To find the shear strain between [0001] and [11-20] at which LiTaO3 (R3c) attains an effective electron mass of 0.89 mₑ, within 0.01 mₑ, we performed a series of SOGGA calculations with VASP 6.6.1. All calculations were performed on structures that had previously been relaxed with HSE06. Since runs are possible only at 0, +1.12, +2.25 and +3.38 %, the answer is restricted to these values.

We began at 0 %, where the calculation yields 0.96 mₑ.

With the first run at the edge of the range giving too high a value, the search could continue in one direction only, and the run at +2.25 % then gave 0.87 mₑ.

Because the values at 0 % and +2.25 % lie on either side of the target, the following run was placed at +1.12 %, in between, and gives 0.93 mₑ.

The target of 0.89 mₑ falls between the results obtained at +1.12 % and +2.25 %, which are neighbours among the available settings. Neither result is within the tolerance, however, and the search therefore found no setting. The closest is +2.25 %, which gave 0.87 mₑ, while linear interpolation puts the crossing at about +1.9 %.